Calculations with LDA in VASP are used to search 11 films with (100) faces for one with an ionisation energy of 5.429 eV, within 0.100 eV. Only one candidate is calculated at a time. All structures used here had been relaxed beforehand, with PBEsol.

The table below lists the band gap of the candidates, taken from earlier calculations.

| candidate | crystal structure | film | band gap (eV) |
|---|---|---|---|
| GePbSeS(100) | Pmn2_1 | 8.0 Å | 0.8 |
| Al2AsP(100) | Pmn2_1 | 9.9 Å | 0.8 |
| AlIn2P3(100) | I-4m2 | 8.1 Å | 1.2 |
| HfSnO4(100) | Cmmm | 10.2 Å | 1.1 |
| SiGeO4(100) | Pmn2_1 | 8.3 Å | 1.0 |
| Y2TeO2(100) | I4/mmm | 7.8 Å | 0.8 |
| GeO2(100) | rutile | 11.1 Å | 2.0 |
| Al3As2P(100) | I-4m2 | 6.0 Å | 0.3 |
| GaInO3(100) | C2/m | 12.7 Å | 1.8 |
| Ga3AsP2(100) | I-4m2 | 5.8 Å | 0.1 |
| AlGaO3(100) | C2/m | 11.7 Å | 3.1 |

Earlier results for films with (100) faces show a tendency for a larger band gap to go with a higher ionisation energy, and this tendency guides the search.

The first candidate is HfSnO4(100), and its ionisation energy is found to be 7.621 eV. Since the result exceeds the target, the next candidate should have a smaller band gap. Ga3AsP2(100) is chosen (0.1 eV), and 5.372 eV is obtained. This crystal meets the target within the tolerance, and no further candidates are examined after two runs.